Finding the biaxial strain in the (100) plane that gives SrTi2PbO6 (Pmm2) a target density

This search asks which biaxial strain in the (100) plane gives SrTi2PbO6 (Pmm2) a density of 6.51 g/cm³, within 0.01 g/cm³. The calculations are done with PBEsol in GPAW 26.7.0. Runs can be done at 0, +0.8, +1.6 and +2.4 %, but not at any setting in between or beyond.

A first calculation at 0 % yields 6.65 g/cm³.

The value we have is too high, and we know that stretching a crystal usually lowers its density. That points us to +0.8 %. This run gives 6.58 g/cm³.

Drawing a straight line through the last two points puts the target near +1.60 %, so we run at +1.6 %, the closest setting available, and get 6.51 g/cm³.

This result is close enough, so no further runs are needed.